This experiment determines, with LDA in Elk 10.4.9, the biaxial strain in the (001) plane at which WMo (Cmmm) has a Fermi velocity within 0.01 ×10⁵ m/s of 8.07 ×10⁵ m/s. The crystal structures had been relaxed beforehand with PBEsol. Only the settings -4.5, -3, -1.5 and 0 % are available for the calculations.

An initial run at −1.5 % returns 7.95 ×10⁵ m/s. This is too low. As the direction is not yet known, a second run is made at −4.5 %, giving 8.07 ×10⁵ m/s. The result agrees with the target of 8.07 ×10⁵ m/s to within the tolerance, so the search is complete after two runs.